The question is which of 8 films that contain nickel reaches a maximum atomic spin moment of 0.95 μB, within 0.08 μB. Each candidate is calculated in turn, with PBEsol in the unnamed plane-wave code. For each candidate, earlier calculations provide the density of states near the Fermi level. These values are listed below.

| candidate | crystal structure | film | DOS within 0.2 eV of the Fermi level (states/eV per atom) |
|---|---|---|---|
| Mn2Fe3Ni5(101) | – | 10 Å, Mn at the surface | 0.832 |
| FeNi(001) | Pmma | 12.9 Å | 0.820 |
| NiPd(110) | P4/mmm | 11.3 Å | 1.588 |
| CrNi3(100) | I4/mmm | 3.5 Å | 1.436 |
| CoNiRu2(110) | Pmmm | 8.4 Å | 1.382 |
| MnCo2Ni2Pt2W(110) | – | 8 Å, W at the surface | 1.167 |
| FeNiCu(11-20) | P3m1 | 5.0 Å | 0.911 |
| Ni2Pt(001) | Immm | 11.6 Å | 1.663 |

The choice uses a trend seen before in films that contain nickel. Crystals of this kind with a higher density of states near the Fermi level mostly have a smaller maximum atomic spin moment.

1. Run 1 is for CrNi3(100). It gives 2.39 μB.
2. Too high. So the next candidate has a higher density of states near the Fermi level. This is Ni2Pt(001), at 1.663 states/eV per atom. Result: 0.82 μB.
3. A straight line through the last two results puts the target at a density of states near the Fermi level of about 1.644 states/eV per atom. Of the candidates left, NiPd(110) comes nearest with 1.588 states/eV per atom, and it gives 0.90 μB.

This crystal meets the target. The search is complete.